At which strain along [001] under uniaxial stress does the mean nearest-neighbour distance of BaSrHfTiO6 (Pmmm) come to 2.1465 Å, within 0.0010 Å? Calculations with PBEsol in the unnamed code answer this. Keep in mind that calculations are possible at -3, -2, -1 and 0 % only.

Starting at 0 %, the result is 2.1531 Å. So far the result is too high, and it is known that stretching a crystal usually moves its atoms apart. The search therefore continues with -2 % and obtains 2.1383 Å.

Next, a linear estimate from the last two runs gives about -0.9 %, so the run is made at -1 %. It gives 2.1461 Å. This result lies within the tolerance, and the search ends here.